Out of 15 crystals of space group I4/mmm that contain lead, which one has an elastic constant C33 of 54.49 GPa (within 4.00 GPa)? To find out, we calculated the elastic constant C33 for the candidates one after the other, using PET-MAD-S 1.6 in UPET.

Here are the formation energies of all the candidates, as found in earlier calculations.

| candidate | formation energy (eV/atom) |
|---|---|
| GaPb4 | 0.0652 |
| Pb4P | 0.1150 |
| SnPb4Te5 | -0.4751 |
| Cd2PbF6 | -2.5204 |
| SnPb2TeSe2 | -0.5357 |
| Pb4CI4 | -0.0415 |
| MgPb2TeSe2 | -0.7925 |
| Cd4PbS5 | -0.7074 |
| InPb2 | 0.0287 |
| ZnPb2Te3 | -0.3691 |
| Pb5Te4S | -0.5273 |
| Pb3Te2S | -0.5365 |
| SnPb4Se5 | -0.6299 |
| ZnPb2TeSe2 | -0.4995 |
| Mg4PbS5 | -1.4053 |

Earlier results for crystals of space group I4/mmm that contain lead show that those with a higher formation energy mostly have a lower elastic constant C33. We used this to guide which candidate to try.

The first candidate is MgPb2TeSe2, and its elastic constant C33 comes out as 104.10 GPa.

This is higher than we want, so we went to GaPb4, whose formation energy of 0.0652 eV/atom is higher. We get 52.23 GPa.

GaPb4 gives 52.23 GPa, which meets the target. Altogether this took two runs.